Finding the pressure that gives BaSe (rock salt) a chosen density

The task is to find the pressure at which the density of BaSe (rock salt) reaches 4.97 g/cm³, within 0.02 g/cm³. Calculations with PET-OMat-S in UPET answer it. Only 0, 1, 2 and 4 GPa can be used. Other settings are not available for runs.

A first calculation at 0 GPa gives 4.80 g/cm³.

The value so far is too low. It is known that pressure raises the density. The next setting is therefore 1 GPa. It gives 4.93 g/cm³.

The last step went the right way. It did not go far enough. The next run is at 2 GPa. It gives 5.05 g/cm³.

Settings 1 GPa and 2 GPa are adjacent. One result lies above 4.97 g/cm³ and the other below. Neither falls within the tolerance. The search stops here. The nearest result is 4.93 g/cm³, from 1 GPa. A straight-line estimate for the target is about 1.3 GPa.